Using GPAW 26.7.0 with LDA, candidates from 8 sheets that contain gallium are calculated one by one until the effective electron mass matches 0.13 mₑ within 0.01 mₑ. Before these calculations, the structures had been relaxed with another method, r2SCAN+D3(BJ). The table below lists the band gap of every candidate, taken from earlier calculations.

| candidate | form | band gap (eV) |
|---|---|---|
| Ga4TeSeS2 | single layer | 1.278 |
| GaS | single layer | 2.414 |
| GaSe | 3 layers | 1.176 |
| Ga2SeS | 3 layers | 1.335 |
| GaInS2 | single layer | 1.792 |
| Ga4Se3S | single layer | 1.970 |
| GaInSe2 | single layer | 1.436 |
| GaIn3Se4 | 2 layers | 0.914 |

To pick the next candidate, we use a trend seen in earlier results for sheets that contain gallium: a larger band gap mostly comes with a larger effective electron mass. The search begins with Ga4Se3S, whose effective electron mass is 0.18 mₑ. Since the result is too high, we pick a crystal with a smaller band gap, namely GaInSe2 (1.436 eV), and get 0.15 mₑ. Drawing a straight line through the last two results gives a band gap of about 1.080 eV. The closest remaining candidate is GaSe, at 1.176 eV, which gives 0.13 mₑ. This crystal matches the target of 0.13 mₑ within the tolerance, so it is the one we were looking for.